### Picking out one of the crystals with the cubic perovskite structure with a given elastic constant C11

Among 11 crystals with the cubic perovskite structure, which one has an elastic constant C11 of 64.22 GPa, within 10.00 GPa? We calculate the elastic constant C11 one candidate at a time with SevenNet-0 in SevenNet. Here is the formation energy for each candidate, taken from earlier calculations:

| candidate | formation energy (eV/atom) |
|---|---|
| CsBaH3 | −0.38 |
| SrPbO3 | −1.64 |
| SrHfO3 | −3.40 |
| KCdF3 | −2.42 |
| LiCdF3 | −2.11 |
| NdCuO3 | −1.92 |
| BaTiO3 | −3.13 |
| BaSnO3 | −2.23 |
| CaNbO3 | −2.68 |
| CsNbSe3 | −0.76 |
| CsCdCl3 | −1.56 |

Earlier results for crystals with the cubic perovskite structure show that a higher formation energy mostly goes with a lower elastic constant C11, and we use that to pick the next candidate.

1. The first calculation is for NdCuO3, and the result is 313.83 GPa.
2. The result is too high, so a crystal with a higher formation energy comes next: CsBaH3, with a formation energy of −0.38 eV/atom. It gives 25.74 GPa.
3. Following a straight line through the last two results lands at a formation energy near −0.59 eV/atom. CsNbSe3, at −0.76 eV/atom, is the nearest remaining match, and it gives 97.98 GPa.

So here is where the search ends up. Going by the results so far and the rule we used to steer it, the crystal we want should have its formation energy somewhere between −0.76 eV/atom and −0.38 eV/atom, but none of the untried candidates falls in that window. After three runs, the closest we got was the value of CsNbSe3, at 97.98 GPa.